### A target mean nearest-neighbour distance among crystals that contain oxygen

The task is to identify which of 10 crystals that contain oxygen reaches a mean nearest-neighbour distance of 1.2685 Å within 0.0100 Å. Calculations with r2SCAN+D3(BJ) in the unnamed code treat one candidate at a time.

For all candidates, the mean atomic mass is already available, as listed below.

```
candidate           mean atomic mass (u)
Ge2As2O (Cmc2_1)                    62.2
Ca2LuTaO6 (P4/mmm)                  53.2
Mg2GeSnO6 (C2/m)                    33.6
H5C9SClO (P-1)                      11.6
HfGeO4 (Cmmm)                       52.5
Mg2V2O7 (C2/m)                      23.9
V2O5 (P2_1/m)                       26.0
Zr2SiGeO8 (I-4m2)                   34.3
Ca2TaAlO6 (P4/mmm)                  38.4
GaCuO2 (P6_3/mmc)                   41.3
```

Within crystals that contain oxygen, earlier results link a higher mean atomic mass to a larger mean nearest-neighbour distance in most cases. The candidates are chosen accordingly.

The first candidate is Ge2As2O, with a mean nearest-neighbour distance of 2.0551 Å. To bring the value down, the next candidate is H5C9SClO, with a lower mean atomic mass of 11.6 u. Its result is 1.2660 Å. This crystal fulfils the condition, which concludes the search.